### Searching among crystals that contain nitrogen for a chosen density

The task is to find, among 11 crystals that contain nitrogen, one with a density of 6.339 g/cm³, give or take 0.300 g/cm³. Candidates are calculated one by one with PET-OMAD-S in UPET 0.3.1. For every candidate, the mean atomic mass is known in advance:

```
candidate	mean atomic mass (u)
InB2N3 (Cmc2_1)	29.74
Ta2N (R-3m)	125.30
Al5InN6 (P31m)	27.81
Ga3InSb2N6 (P3m1)	54.30
Sc4SN3 (Pm-3m)	31.74
Sc2CuSnN4 (P-6m2)	41.02
Ge3N4 (P6_3/m)	39.13
Ti2N (rutile)	36.58
Hf3NbN4 (R-3m)	85.55
YSc4N5 (I4/mmm)	33.88
ScIn3N4 (P3m1)	55.68
```

Among crystals that contain nitrogen, a higher mean atomic mass has usually gone hand in hand with a higher density. That pattern steers the search.

For Ti2N, the first crystal calculated, the density is 5.054 g/cm³.

Since the value is below the target, a crystal with a higher mean atomic mass comes next. Sc2CuSnN4, whose mean atomic mass is 41.02 u, yields 5.203 g/cm³.

That is too low, so the next candidate should have a higher mean atomic mass: Ga3InSb2N6, with 54.30 u. It gives 6.392 g/cm³.

With that result, the search has found its crystal, after three runs.